The aim is to find which of 10 films that contain arsenic has an ionisation energy of 5.014 eV, to within 0.020 eV. The ionisation energy is calculated for one candidate at a time with PBEsol in VASP.

For reference, the table below lists the band gap of every candidate from previous calculations.

| candidate | crystal structure | film | band gap (eV) |
|---|---|---|---|
| Al2Ga2In2Sb3As3(100) | – | 8 Å, Sb at the surface | 0.301 |
| MgGeAs2(010) | Pna2_1 | 4.2 Å | 1.286 |
| PbSbAsO6(11-20) | P312 | 5.1 Å | 2.809 |
| Ga2InAsP2(010) | Imm2 | 12.0 Å | 0.556 |
| Al6Sb3AsP2(010) | Cm | 12.4 Å | 0.548 |
| Al3Ga2Sb2As3(11-20) | R3m | 4.2 Å | 1.496 |
| Al4SbAs2P(11-20) | R3m | 10.2 Å | 0.381 |
| Al2In3Sb4As(11-20) | R3m | 6.7 Å | 0.175 |
| B3AsP2(110) | – | 10 Å, As at the surface | 0.388 |
| GaIn3As2P2(010) | Cm | 6.2 Å | 0.412 |

The choice is guided by earlier results for films that contain arsenic: in these, the ionisation energy is mostly higher where the band gap is larger.

1. First, Al3Ga2Sb2As3(11-20) is calculated: 5.295 eV.
2. This is too high, so a crystal with a smaller band gap is tried next: MgGeAs2(010), whose band gap is 1.286 eV. It gives 5.408 eV.
3. The result for MgGeAs2(010) moved away from the target, against the rule of thumb, so the band gap is not all that counts. As the result is too high, the search moves to a smaller band gap, choosing Ga2InAsP2(010) (0.556 eV). This gives 5.015 eV.

With this result the crystal sought has been found, and the search ends.